# Finding the biaxial strain in the (11-20) plane that gives AlAgO2 (P6_3/mmc) a chosen in-plane stress

The question is which biaxial strain in the (11-20) plane brings the in-plane stress of AlAgO2 (P6_3/mmc) to −3.13 GPa, within 0.50 GPa. Calculations with CHGNet 0.3.0 in the chgnet package answer it. Runs are possible only at -1.5, -0.75, +0.75 and +1.5 %.

Starting at −0.75 % yields −2.13 GPa. The value so far is too high. It is known that more stretching needs more tensile stress. This points to −1.5 %. The run there gave −4.62 GPa. Settings −1.5 % and −0.75 % are neighbours. Their results enclose −3.13 GPa. Neither is within the tolerance. The nearest result belongs to −0.75 %: −2.13 GPa. A linear estimate gives about −1.05 %.